Using PET-OMat-S in UPET 0.3.1, we calculate the longitudinal speed of sound of 14 crystals that contain titanium one at a time until one reaches 6.86 km/s, within 0.10 km/s.

The next table collects the volume per atom for each candidate, as found in earlier calculations.

| candidate | structure | volume per atom (Å³) |
|---|---|---|
| TiTaNbCo9 | P4mm | 11.85 |
| Ti6SeS5 | P-6m2 | 15.17 |
| Ti2Al12WMo | P4/mmm | 15.41 |
| HfTiPb2N4 | Cm | 17.25 |
| ZrTiPt2Si2 | Pmn2_1 | 15.78 |
| TiNbMo2 | Cmmm | 16.46 |
| TiTaSiGe | Cm | 16.15 |
| Ti4Al7Pt | Pmmm | 15.77 |
| Ti4Al7Rh | Pmmm | 15.67 |
| Y3TiO6 | P-62m | 17.26 |
| TiNb2Cu6Pt | P4mm | 13.99 |
| HfTi2TaN4 | P2/m | 10.45 |
| ZrTi3CrN5 | Cm | 10.05 |
| Ti3SiC4 | P-43m | 12.64 |

Among crystals that contain titanium, a larger volume per atom mostly goes with a lower longitudinal speed of sound, according to earlier results. This guides our next pick.

1. We start with Ti6SeS5, whose longitudinal speed of sound comes out at 7.39 km/s.
2. Since the value lies above the target, we move to a larger volume per atom and take TiTaSiGe, at 16.15 Å³. It yields 5.07 km/s.
3. The last two results, on a straight line, place the target at a volume per atom near 15.39 Å³. Ti2Al12WMo lies closest with 15.41 Å³ and gives 6.91 km/s.

This crystal meets the requirement, and we end the search.